# Crystals of two elements: selection by band gap

Among 8 crystals of two elements, we look for one with a band gap of 2.35 eV ± 0.20 eV. Candidates are calculated one by one with PBE0 in the unnamed plane-wave code. Relaxation of the structures was done first, with LDA. Each candidate's mean atomic mass, known in advance, is given below.

| candidate | structure | mean atomic mass (u) |
|---|---|---|
| InAs | wurtzite | 95 |
| InSb | wurtzite | 118 |
| InN | wurtzite | 64 |
| TiO2 | Fd-3m | 27 |
| GeO2 | P4_12_12 | 35 |
| InP | wurtzite | 73 |
| SnO2 | P4_2/mnm | 50 |
| SiO2 | P4_12_12 | 20 |

Earlier results for crystals of two elements show that those with a higher mean atomic mass mostly have a smaller band gap. This guides the choice.

InSb is calculated first and gives 1.22 eV. Too low, so next a crystal with a lower mean atomic mass: InAs, at 95 u. It gives 1.22 eV. Since the value is too low, the next candidate has a lower mean atomic mass: InP, with 73 u. Result: 2.31 eV. This is the crystal sought, and the search stops here after three runs.